A search was made among 13 crystals that contain zirconium for a band gap of 2.48 eV, within 0.10 eV, with each candidate calculated in turn using LDA in GPAW 26.7.0. The table below gives the formation energy of every candidate, as known from previous calculations.

| candidate | structure | formation energy (eV/atom) |
|---|---|---|
| ZrTiGe2 | Amm2 | -0.61 |
| ZrPtGe2 | Pmma | -0.65 |
| ZrHfO4 | P-4m2 | -3.87 |
| ZrTiSiGe | Pmm2 | -0.62 |
| ZrSnPb2O6 | Fm-3m | -2.25 |
| ZrHfTa2Si4 | Pmm2 | -0.39 |
| Zr3Ti3Hg2 | R32 | -0.25 |
| ZrGe2SnO6 | P4/mmm | -1.85 |
| ZrHfC2 | R-3m | -0.99 |
| Zr2SiN4 | Pm | -1.43 |
| ZrSiO4 | Pmmn | -3.02 |
| Ba2ZrO4 | I4/mmm | -3.45 |
| ZrSnPb2O6 | Pmm2 | -2.26 |

Among crystals that contain zirconium, a higher formation energy had been found mostly to go with a smaller band gap in earlier results. The search made use of this trend.

Starting with ZrHfC2, the calculation gave 0.00 eV. As the value fell short of the target, the next candidate was ZrSiO4, whose formation energy was lower at -3.02 eV/atom. The result was 2.49 eV. The value agreed with the target of 2.48 eV, so this crystal was taken as the one sought.